The formation energy of crystals that contain niobium and the choice of a crystal

Among 16 crystals that contain niobium, one with a formation energy of -0.665 eV/atom, within 0.100 eV/atom, is sought. Candidates are calculated one at a time with PBEsol in GPAW 26.7.0. The table gives the known mean atomic mass of each candidate.

| candidate | structure | mean atomic mass (u) |
|---|---|---|
| MgNb3 | Fm-3m | 76 |
| TaNb2Al7Cu2 | Cm | 57 |
| Zr2NbRu3Si3 | Amm2 | 74 |
| TaNbGe2BiSb | Imm2 | 125 |
| TiNbNO3 | P2_1 | 34 |
| Hf3NbO8 | P-4m2 | 63 |
| NbWMo2 | Heusler | 117 |
| NbVCr2O8 | Pmmm | 31 |
| ZrNbSiGe | Pmmm | 71 |
| NbWO4 | Cmmm | 57 |
| TaNbC2 | P3m1 | 74 |
| Na2NbBiO6 | R3 | 44 |
| MgTaNbO6 | P4_2nm | 44 |
| NbVSe5 | Cm | 77 |
| Ti2TaNbSi8 | C222 | 50 |
| HfNb2 | cubic Laves | 121 |

Among crystals that contain niobium, a higher mean atomic mass has mostly come with a higher formation energy in earlier results, which guides the selection.

The first candidate is TaNb2Al7Cu2, with a formation energy of -0.228 eV/atom.

Since the result lies above the target, the next candidate should have a lower mean atomic mass. The choice is MgTaNbO6 (44 u), giving -2.843 eV/atom.

This result is too low, so a crystal with a higher mean atomic mass is taken next: Ti2TaNbSi8, with a mean atomic mass of 50 u. It gives -0.642 eV/atom.

The result meets the target of -0.665 eV/atom within the tolerance, so this is the crystal sought.